## Search over biaxial strain in the (010) plane for a target in-plane stress in Mg2TiO4 (Imma)

For Mg2TiO4 (Imma), runs with PBEsol in VASP search for the biaxial strain in the (010) plane that brings the in-plane stress to 9.02 GPa, within 0.90 GPa. Runs are possible only at -3, -1.5, +1.5 and +3 %.

At +1.5 %, the first run gives 4.45 GPa. Next is +3 %, chosen because more stretching needs more tensile stress and the value so far is too low. It gives 8.48 GPa. The target of 9.02 GPa is met within the tolerance, and the search is complete after two runs.